Among 8 crystals with the Heusler structure I want to find one with a maximum zone-centre phonon frequency without LO shift of 265.1 cm⁻¹, within 5.0 cm⁻¹. The maximum zone-centre phonon frequency without LO shift is computed with PET-OMAD-S in UPET 0.3.1 for one candidate after another.

From earlier calculations I already know the volume per atom of each candidate:

```
candidate	volume per atom (Å³)
Ti2PtMo	15.03
YPt2Sn	19.02
V2RuW	13.62
AlNi2W	12.51
AlRu2W	13.96
TaNbRu2	15.46
TiAlCu2	13.21
MgInAg2	18.34
```

I rely on a pattern seen earlier for crystals with the Heusler structure: those with a larger volume per atom mostly show a lower maximum zone-centre phonon frequency without LO shift.

Starting with TiAlCu2, I get 281.6 cm⁻¹. That is too high, so I turn to a crystal with a larger volume per atom: V2RuW, at 13.62 Å³. It gives 266.5 cm⁻¹. The result lies within the tolerance of the target, which makes this the crystal I wanted.